Screening films that contain cadmium for a target ionisation energy

This search goes through 15 films that contain cadmium to find one with an ionisation energy of 5.129 eV within 0.060 eV. The calculations use PBE in VASP, one crystal at a time. The following table lists the mean nearest-neighbour distance of each candidate, taken from earlier calculations.

```
candidate	crystal structure	film	mean nearest-neighbour distance (Å)
CdHg4Te5(100)	I-4m2	9.4 Å	2.8140
CdPbTeSe(11-20)	R3m	8.7 Å	2.7032
Mg2ZnCdS4(11-20)	P3m1	10.1 Å	2.3969
MgCd4Se5(11-20)	R3m	4.4 Å	2.5795
BeCd2Se2S(010)	Imm2	12.3 Å	2.3521
Zn4CdSe4S(100)	Imm2	8.2 Å	2.4085
Zn2CdTe3(11-20)	P3m1	4.5 Å	2.6335
MnCdTe2(11-20)	R3m	6.9 Å	2.7272
Ga4CdAs4Se(11-20)	R3m	4.1 Å	2.4391
Mg3CdO4(010)	C2/m	7.7 Å	2.0755
CdSnSb2(11-20)	R3m	4.7 Å	2.7875
Zn3Cd2S5(11-20)	R3m	6.0 Å	2.3620
HfCdO3(001)	C2/m	14.1 Å	2.0653
ZnCdTeSe(11-20)	R3m	8.8 Å	2.5432
LiCdAs(110)	half-Heusler	11.2 Å	2.7050
```

Among films that contain cadmium, a larger mean nearest-neighbour distance has mostly gone together with a lower ionisation energy in earlier results. The search uses this as a guide.

For BeCd2Se2S(010), the first crystal calculated, the result is 5.414 eV. Since the value is too high, the next candidate is Ga4CdAs4Se(11-20), with a larger mean nearest-neighbour distance of 2.4391 Å. Its result is 5.327 eV. A straight line through the last two results places the target at a mean nearest-neighbour distance of about 2.6371 Å. The closest remaining candidate is Zn2CdTe3(11-20) (2.6335 Å), which gives 5.429 eV. Against expectation, the result for Zn2CdTe3(11-20) is further off. The mean nearest-neighbour distance is only a rough guide, and the search proceeds. To bring the value down, we go to a larger mean nearest-neighbour distance. The candidate MnCdTe2(11-20), at 2.7272 Å, gives 4.664 eV. From a linear estimate through the last two results, the target lies near a mean nearest-neighbour distance of 2.6702 Å. The closest remaining candidate is CdPbTeSe(11-20), at 2.7032 Å, which gives 5.115 eV. Since this is within the tolerance of the target, no further crystals need to be examined.